Among 11 crystals of space group I4/mmm, which one has an elastic constant C12 of 49.6 GPa to within 6.0 GPa? I find out by calculating candidates one by one with PBEsol, in VASP 6.6.1.

The following table collects the volumes per atom of the candidates, taken from earlier calculations.

```
candidate  volume per atom (Å³)
CuAuSn                     17.7
PtRhIr2                    14.1
Y2SeO2                     17.2
SrAl4                      21.8
Ta3Nb2                     17.6
Ti4CN2                     10.8
ThAl8Cu4                   15.4
BaCu2S2                    18.3
Cu2PtRh                    12.9
Al3Mo                      14.9
YAg2B2C                    13.3
```

I choose candidates with the help of earlier results for crystals of space group I4/mmm: in these, the volume per atom and the elastic constant C12 mostly move in opposite directions, so a larger volume per atom points to a lower elastic constant C12. Beginning with PtRhIr2, I get 238.1 GPa. The value exceeds the target. Next comes SrAl4, with a larger volume per atom of 21.8 Å³, and it gives 48.6 GPa. So this is the crystal the search was meant to find.